Finding the thickness of a film with (100) faces that gives MgNb2S4 (Pnnm) a chosen surface energy

For MgNb2S4 (Pnnm), the surface energy is to reach 1.606 J/m², within 0.004 J/m². The thickness of a film with (100) faces needed for this is found with r2SCAN calculations in the unnamed code. Runs are available only at 5.7, 8.6, 11.5 and 14.3 Å.

A first run is made at 8.6 Å. The result is 1.558 J/m².

This is below the target. A second run, at 14.3 Å, is needed to find the direction. It gives 1.604 J/m².

This lies close enough to the target of 1.606 J/m². The search stops after two runs.